## Films that contain gallium with a chosen band gap

Which of these 14 films that contain gallium has a band gap of 2.45 eV, within 0.10 eV? Each candidate is calculated in turn, with PBEsol in Quantum ESPRESSO 7.5.

We start from known values. Earlier calculations give the following mean nearest-neighbour distance for the candidates:

```
candidate,crystal structure,film,mean nearest-neighbour distance (Å)
Ga2AsN(11-20),R3m,7.1 Å,2.04
GaIn3P4(11-20),R3m,10.2 Å,2.46
Zr2GaSb(010),Amm2,5.8 Å,2.75
AlGa3As3P(11-20),R3m,4.0 Å,2.36
AlGaInP3(010),Cm,7.9 Å,2.37
GaBiO3(11-20),R3c,11.0 Å,1.95
AlGaIn2P4(010),Cm,6.0 Å,2.38
MgGaN(100),P4/nmm,4.8 Å,1.92
TiGaSb(100),Fdd2,7.9 Å,2.67
Ga2O3(0001),R-3c,4.5 Å,1.82
GaInAs2(100),Pmn2_1,6.2 Å,2.49
AlGaB2N4(11-20),P3m1,7.2 Å,1.60
Ga3AsP2(11-20),P3m1,7.8 Å,2.35
GaP(11-20),wurtzite,7.7 Å,2.32
```

For films that contain gallium, a larger mean nearest-neighbour distance mostly goes with a smaller band gap. We use this to pick the next candidate.

Ga2AsN(11-20) is calculated first. It gives 0.51 eV. The result is below the target. So the next pick is Ga2O3(0001), with a smaller mean nearest-neighbour distance of 1.82 Å. It gives 2.43 eV. The result is within the tolerance. The search ends with this crystal.